Question: at what biaxial strain in the (110) plane does the strain normal to the plane of Al4CuRu (P4/mmm) reach 0.7 %, within 0.2 %? I answered this with PBEsol calculations in VASP 6.6.1. Only -1.5, -0.75, +0.75 and +1.5 % can be run, and nothing in between.

First run, at −1.5 %: 1.6 %. The last value is too high, and a crystal that is stretched in a plane usually gets thinner across it. The next setting is therefore +0.75 %, with a result of −0.8 %. A straight-line estimate through the last two runs gives about −0.66 %. Running the nearest setting, −0.75 %, yields 0.8 %. That is within the tolerance of the target, so the search stops here after three runs.